Mean nearest-neighbour distance of ReMo3Se3S5 (P3m1) as a function of biaxial strain in the (0001) plane: locating a target value

Using VASP with PBE+D3(BJ), a series of runs is made to locate the biaxial strain in the (0001) plane at which the mean nearest-neighbour distance of ReMo3Se3S5 (P3m1) matches 2.4266 Å to within 0.0008 Å. Runs may be carried out at -1.6, -0.8, 0, +0.8 and +1.6 %, and at no other settings.

The first run, at 0 %, gives 2.4305 Å. It is known that stretching a crystal usually moves its atoms apart. With the present value too high, the search therefore moves to −0.8 %, which returns 2.4270 Å. This falls within tolerance, so the search is complete after two runs.